Calculations with PET-OMat-S+D3(BJ) in UPET 0.3.1 are used to locate the strain along [001] under uniaxial stress at which HfC (zinc blende) has a volume per atom of 15.72 Å³, within 0.01 Å³. Calculations are available only at -1.5, 0, +1.5 and +3 %.

The first run, at 0 %, gives 15.65 Å³.

It is known that stretching a crystal usually gives it more volume. Given a result that is too low, the search continued with +1.5 %, which gave 15.68 Å³.

A straight line through the previous two results crosses the target at about +3.5 %. Taking the nearest available setting, +3 %, yields 15.73 Å³.

This satisfies the tolerance around the target 15.72 Å³, and the search concludes after three runs.